Finding the biaxial strain in the (001) plane that gives ZrHf2Nb2N5 (Immm) the wanted volume per atom

Question for this entry: at which biaxial strain in the (001) plane does the volume per atom of ZrHf2Nb2N5 (Immm) come to 11.379 Å³ (within 0.010 Å³)? I answer it with PBEsol runs in VASP. I can only run the calculations at 0, +0.75, +1.5 and +2.25 %.

First setting tried: 0 %. Result: 11.083 Å³.

Result is too low. From physics, stretching a crystal usually gives it more volume. Next I ran +0.75 %, and it gave 11.181 Å³.

By a straight line through the last two results, the target lies at about +2.27 %. I ran the nearest setting, +2.25 %, and got 11.377 Å³.

+2.25 % gives 11.377 Å³ and meets the target of 11.379 Å³. Total: three runs.